### Screening crystals that contain indium by minimum direct gap

Among 15 crystals that contain indium, we look for a crystal whose minimum direct gap equals 0.916 eV within 0.060 eV. Each candidate is calculated in turn with rev-vdW-DF2 in CP2K.

The table collects the mean atomic mass of the candidates, which we know before starting.

\begin{tabular}{lr}
\hline
candidate & mean atomic mass (u) \\
\hline
AlInAs2 (P-4m2) & 72.9 \\
In4Se3S (P3m1) & 91.0 \\
YAl2InN4 (P-42m) & 39.2 \\
In2SeS (P-6m2) & 85.2 \\
AlIn4P5 (R3m) & 64.1 \\
AlGaInP3 (P3m1) & 50.7 \\
In2PCl (P-6m2) & 74.0 \\
ScInAsCl (R3m) & 67.5 \\
InBN2 (I-42d) & 38.4 \\
GaIn3Se2S2 (P3m1) & 79.5 \\
Al2GaInN4 (P-42m) & 36.8 \\
In2BP3 (I-4m2) & 55.6 \\
Al5InSb6 (P3m1) & 81.7 \\
InSe (P6\_3/mmc) & 96.9 \\
GaIn2P3 (Imm2) & 65.4 \\
\hline
\end{tabular}

In earlier results for crystals that contain indium, the minimum direct gap is mostly smaller where the mean atomic mass is higher. This guides which candidate we examine next.

Starting with InSe, we find a minimum direct gap of 0.194 eV.

To bring the value up, we select In2PCl, whose mean atomic mass of 74.0 u is lower, and obtain 0.661 eV.

The last two results place the target at a mean atomic mass of about 61.5 u on a straight line. Nearest among the remaining crystals is AlIn4P5 (64.1 u), which gave 0.670 eV.

Being below the target, this points to a crystal with a lower mean atomic mass, and In2BP3, at 55.6 u, yields 0.273 eV.

With In2BP3, the result moves the wrong way, against the rule of thumb. This means mean atomic mass does not account for everything, and we go on with the search. To bring the value up, we select InBN2, whose mean atomic mass of 38.4 u is lower, and obtain 1.793 eV.

The straight line through the last two results meets the target at a mean atomic mass of about 48.3 u, so AlGaInP3, with 50.7 u, comes next. It gives 0.897 eV.

This crystal is the one sought, and the search ends.